Among 12 crystals of space group P-4m2, I searched for a minimum direct gap of 2.628 eV within 0.100 eV, running GLLB-SC in GPAW for one candidate at a time. The structures had been relaxed with PBE beforehand.

For guidance, the known mean atomic mass of every candidate is listed below.

```json
[
  {"candidate": "GaAlSb2", "mean atomic mass (u)": 85},
  {"candidate": "GaAlP2", "mean atomic mass (u)": 40},
  {"candidate": "GaAlAs2", "mean atomic mass (u)": 62},
  {"candidate": "AlBAs2", "mean atomic mass (u)": 47},
  {"candidate": "MgZn5O6", "mean atomic mass (u)": 37},
  {"candidate": "GeSnO4", "mean atomic mass (u)": 43},
  {"candidate": "GaAlN2", "mean atomic mass (u)": 31},
  {"candidate": "GeSiC2", "mean atomic mass (u)": 31},
  {"candidate": "Zn2SeS", "mean atomic mass (u)": 60},
  {"candidate": "Hf3TiO8", "mean atomic mass (u)": 59},
  {"candidate": "MgZnO2", "mean atomic mass (u)": 30},
  {"candidate": "SiSnC2", "mean atomic mass (u)": 43}
]
```

The choice is guided by earlier results for crystals of space group P-4m2, where a higher mean atomic mass mostly came with a smaller minimum direct gap.

I started with GaAlSb2. Result: 0.791 eV.

That is below target. Next is Hf3TiO8, with a lower mean atomic mass of 59 u. Result: 4.201 eV.

Too high. Moving to a higher mean atomic mass, I ran GaAlAs2 (mean atomic mass 62 u) and got 1.591 eV.

The result is too low. Zn2SeS, whose mean atomic mass is 60 u and so lower, gives 2.628 eV.

That is close enough to 2.628 eV to be within the tolerance, so this crystal is the one sought.